## Candidates for a given bulk modulus among crystals that contain tin

The question addressed is which of 14 crystals that contain tin has a bulk modulus of 72.8 GPa, within 6.0 GPa. The bulk modulus is calculated one candidate at a time with MACE-MPA-0+D3(BJ) in MACE.

The mean nearest-neighbour distance of each candidate, as known from earlier calculations, is listed in the following table.

```
candidate             mean nearest-neighbour distance (Å)
Sn4Se5S3 (Cm)                                        2.64
Sn3Se2S4 (Cm)                                        2.61
Ba2Zr3HfSn2O12 (Cm)                                  2.17
Sn3N4 (P6_3/m)                                       2.04
SiGe3Sn2N8 (C2)                                      1.84
PtSnSe2S2 (P2/m)                                     2.48
ZnSnSbP (I2_12_12_1)                                 2.49
HfSnSe2S2 (Cm)                                       2.60
Hg2GeSnAsP3 (P1)                                     2.42
ZnSnO3 (R3m)                                         2.05
Si2GeSnO8 (P2/m)                                     1.83
LiInSn2O6 (Pmm2)                                     2.01
CdCu2SnO4 (C2/m)                                     1.93
Mg2SnSe3 (Immm)                                      2.73
```

For crystals that contain tin, it is known from earlier results that a larger mean nearest-neighbour distance mostly goes with a lower bulk modulus. Candidates are chosen with this in mind.

A first calculation was made for ZnSnO3, giving 162.7 GPa. Since the result was too high, ZnSnSbP was chosen next for its larger mean nearest-neighbour distance of 2.49 Å. A value of 62.7 GPa was obtained. A linear estimate from the last two results places the target near a mean nearest-neighbour distance of 2.45 Å. The closest remaining candidate is PtSnSe2S2, at 2.48 Å, for which 54.1 GPa was obtained. With PtSnSe2S2, the result moved in the wrong direction, contrary to the rule of thumb. The mean nearest-neighbour distance alone is evidently not decisive, and the search was carried on. Since the result was too low, Hg2GeSnAsP3 was chosen next for its smaller mean nearest-neighbour distance of 2.42 Å. A value of 70.5 GPa was obtained. This crystal is therefore taken to be the one sought, and the search is concluded after four runs.